## Finding the biaxial strain in the (0001) plane at which ZnS (P6_3mc) reaches a target minimum direct gap

Calculations with HSE06@PBE in GPAW were used to determine the biaxial strain in the (0001) plane at which ZnS (P6_3mc) attains a minimum direct gap of 3.13 eV, within 0.01 eV. The crystal structures used here had previously been relaxed with r2SCAN. Only the settings -1.6, -0.8, 0, +0.8 and +1.6 % are accessible in the present set of runs.

At -0.8 %, the initial calculation yields 3.36 eV. Being too high, the result alone does not indicate the way to go, so we tried -1.6 % next and obtained 3.37 eV. Because the previous step led away from the target, we tried 0 % instead, which yields 3.34 eV. Because the previous step did not go far enough, the next run was at +0.8 %. It gives 3.23 eV. From a straight line through the two most recent points, the target lies at roughly +1.53 %. At +1.6 %, the closest setting available, we obtain 3.13 eV. Since this result is within the tolerance, no further runs were needed. In total, the search took five runs.